Here is a search problem. For Na2La2Si3O10 (I4/mmm), at which biaxial strain in the (001) plane does the minimum direct gap come to 4.330 eV within 0.020 eV? The runs use r2SCAN in VASP. The available settings are limited to -2.4, -1.6, -0.8 and 0 %.

As a starting point we take -2.4 %, which gives 3.935 eV. We began at one end of the range and got a value below the target. The search can only continue in one direction now. Trying -0.8 % gives 4.207 eV.

Drawing a straight line through the last two points, we expect the target near -0.08 %. We run the closest setting, 0 %, and get 4.330 eV. The result falls within the tolerance, so the search is finished after three runs.